Finding the pressure that gives TiSe2 (CdI2 type) a desired lattice parameter a

At which pressure does the lattice parameter a of TiSe2 (CdI2 type) come to 3.54 Å, within 0.01 Å? We settle this by calculations with optB88-vdW in CP2K 2026.2. Calculations are available only at the following settings: 0, 1.5, 3 and 6 GPa.

The first run, at 0 GPa, gives 3.57 Å.
With the result too high, we can rely on a simple physical fact: pressure usually shortens the lattice parameters. The setting that this suggests next is 3 GPa, and it gives 3.52 Å.
The last two runs, joined by a straight line, suggest about 1.8 GPa. We therefore try 1.5 GPa, the nearest available setting, which gives 3.54 Å.
With that, the target is met within the tolerance, and the search ends.